At what biaxial strain in the (001) plane does the volume per atom of GaAl3N4 (Pm) reach 11.11 Å³, within 0.02 Å³? Calculations with SevenNet-0 in SevenNet 0.13.0 answer this. Only 0, +0.75, +1.5 and +2.25 % are open to calculation.

Start at 0 %. This gives 10.89 Å³. So far the result is too low. We know that stretching a crystal usually gives it more volume. That points to +0.75 %, which gives 10.99 Å³.

The linear estimate from the last two runs is about +1.65 %. We take +1.5 %, the nearest available, and obtain 11.10 Å³. The target is 11.11 Å³, and this result lies within the tolerance. We stop here.